**Finding the biaxial strain in the (0001) plane that gives Al2GaAs3 (P3m1) the wanted strain normal to the plane**

Here we search for the biaxial strain in the (0001) plane that gives Al2GaAs3 (P3m1) a strain normal to the plane of −1.120 %, within 0.100 %. Each run is a calculation with r2SCAN in GPAW 26.7.0. For this question, the runs are limited to -2.4, -1.2, +1.2 and +2.4 %. Other settings cannot be computed here.

For a start, we try −1.2 %, which gives 0.586 %. Our result is too high, so we need to move the setting. We know that a crystal that is stretched in a plane usually gets thinner across it. That points us to +2.4 %, which gives −1.098 %. This falls within the tolerance, so the search is finished.